Which strain along [110] under uniaxial stress gives PdBi2 (I4/mmm) a volume per atom of 23.99 Å³? A deviation of up to 0.01 Å³ is accepted. The volume per atom is calculated with PBE+D3(BJ) in the unnamed plane-wave code. Only -3.6, -2.4, -1.2 and 0 % are open to calculation.

The first run, at 0 %, gives 24.05 Å³. The value so far is too high. Since stretching a crystal usually gives it more volume, the next setting is -2.4 %. It gives 23.94 Å³. A straight line through the last two results points to -1.3 %. The nearest setting we can use is -1.2 %. It gives 23.99 Å³. This is within the tolerance. The search ends.

Here are all the runs, in the order they were done.

```
strain (%)  volume per atom (Å³)
0                          24.05
-2.4                       23.94
-1.2                       23.99
```